**Setting the phonon-limited electron mobility at 300 K in the strained plane of CsAu (CsCl type) through the biaxial strain in the (110) plane**

Calculations with PBEsol in Quantum ESPRESSO are used to find at which biaxial strain in the (110) plane the phonon-limited electron mobility at 300 K in the strained plane of CsAu (CsCl type) comes to 160 cm²/(V s), within 1 cm²/(V s). For the mobility, the bands were fitted to HSE06 in VASP, and the electron–phonon couplings come from a GGA in Quantum ESPRESSO. Only the settings 0, +0.8, +1.6 and +2.4 % can be used.

At 0 %, the first run gives 163 cm²/(V s). The starting setting was at the edge of the range, and its value is too high. So the search can only move one way. Next is +1.6 %, with a result of 149 cm²/(V s). The target lies between the results at 0 % and +1.6 %. The next run is at +0.8 %, between the two. It gives 160 cm²/(V s). The result meets the target of 160 cm²/(V s) within the tolerance. The search ends after three runs.